**Matching a target minimum direct gap within crystals that contain gallium**

Using WC in SIESTA, I calculate the minimum direct gap of 10 crystals that contain gallium one at a time until one reaches 2.7 eV within 0.1 eV.

From earlier calculations I already have the mean nearest-neighbour distance for every candidate:

\begin{tabular}{lr}
\hline
candidate & mean nearest-neighbour distance (Å) \\
\hline
GaIn2N3 (Immm) & 2.22 \\
Al3GaO6 (R3) & 1.88 \\
ScGa2InO6 (R3) & 1.99 \\
GaAl3N4 (P3m1) & 1.91 \\
Al2GaAsP2 (P3m1) & 2.39 \\
ZnGa6SiN8 (Pm) & 1.89 \\
GaAlSb2 (P3m1) & 2.67 \\
Al3GaSe6 (R3) & 2.53 \\
AlGa2As3 (Cm) & 2.47 \\
Ga2O3 (R-3c) & 1.94 \\
\hline
\end{tabular}

Earlier results for crystals that contain gallium show that those with a larger mean nearest-neighbour distance mostly have a smaller value of minimum direct gap. I use this to choose the next candidate.

For GaAl3N4, the first candidate, the minimum direct gap comes out as 3.3 eV.

Too high, so I move to a larger mean nearest-neighbour distance and pick ScGa2InO6 (1.99 Å). The result is 2.8 eV.

With this crystal the search is complete after two runs.